Goal: find, among 10 crystals that contain aluminium, one with an effective electron mass of 0.216 mₑ (±0.020 mₑ). Each candidate is calculated in turn with WC in Quantum ESPRESSO 7.5. Geometries come from an earlier relaxation with PBEsol.

Each candidate's band gap, from earlier calculations:

```
candidate  structure  band gap (eV)
Y3AlO6            R3            4.6
LaYAl2O6         R32            4.6
ScAlIn2N4         Pm            1.2
AlInAs2          R3m            0.4
InAlSb2          R3m            0.3
LuYAl2O6      P4/mmm            2.9
YAlO3            R32            4.1
AlGa2As2P      I-4m2            1.2
Al5Sb3As2      I-4m2            0.7
Al3GaSb4       I-42m            0.8
```

Among crystals that contain aluminium, those with a larger band gap have mostly had a larger effective electron mass in earlier results. That guides which candidate to try.

I started with Al3GaSb4. Its effective electron mass comes out as 0.141 mₑ. As the value fell short of the target, ScAlIn2N4, whose band gap is larger at 1.2 eV, was calculated next and gave 0.216 mₑ. That is the one, so no further candidates need to be checked.